The aim was a transverse strain of 0.52 % for AlAs (zinc blende), to within 0.05 %, by adjusting the strain along [001] under uniaxial stress. The calculations used PBE+D3 in CP2K. Please keep in mind that only -1.6, -0.8, +0.8 and +1.6 % can be computed. Intermediate settings are not accessible.

At +0.8 %, the calculation gives -0.26 %. Because a crystal that is stretched in one direction usually shrinks across it, and the current value is too low, the appropriate next step is -0.8 %. The run there gives 0.27 %. A straight line through the last two runs reaches the target at about -1.55 %. The nearest available setting is -1.6 %, which gave 0.54 %. This agrees with 0.52 % within the tolerance, so no further runs are needed.